This section determines the pressure at which HfTi3O8 (C222) attains a change in volume per atom of -3.137 %, within 0.400 %, using PBEsol calculations carried out in GPAW 26.7.0. Calculations are available at 4, 8, 12 and 16 GPa and at no other settings.

The search opens with a run at 16 GPa, which gives -7.656 %.

Since the first run sat at a limit of the range and undershot, the remaining candidates all lie on one side. Of these, 12 GPa comes next, with a result of -5.891 %.

The linear estimate from the last two runs is about 5.8 GPa, and the nearest available setting, 4 GPa, yields -2.082 %.

According to a straight line through the two most recent results, the target lies at about 6.2 GPa. Since the nearest setting available is 8 GPa, the next run is made there and gives -4.037 %.

Between 4 GPa and 8 GPa, two adjacent settings, the target of -3.137 % is passed, but both results miss it by more than the tolerance. Of these, 8 GPa comes nearest, at -4.037 %. Linear interpolation places the target at about 6.2 GPa.